This search looks for the biaxial strain in the (001) plane that gives GaAs (zinc blende) a mean nearest-neighbour distance of 2.4568 Å, within 0.0020 Å. All runs use PET-MAD-S 1.6+D3(BJ) in UPET. The choice is limited to 0, +1.5, +3 and +4.5 %. Runs at other settings are not possible.

Starting point: +4.5 %. Result: 2.4849 Å. Stretching a crystal usually moves its atoms apart. The value so far is too high. So +1.5 % is tried next. It gives 2.4562 Å. Target met: +1.5 % gives 2.4562 Å. Runs made: two runs.